The target was a volume per atom of 10.10 Å³ for B3AsPN (Cm), within 0.02 Å³, reached by varying the pressure. The calculations used GFN1-xTB in tblite. Runs were possible only at 0, 2.5, 5 and 10 GPa.

The first run, at 0 GPa, gave 10.35 Å³.

The last value came out too high. As pressure lowers the volume per atom, the appropriate side was clear, and 5 GPa produced 10.11 Å³. That met the target of 10.10 Å³ within the tolerance, which closed the search.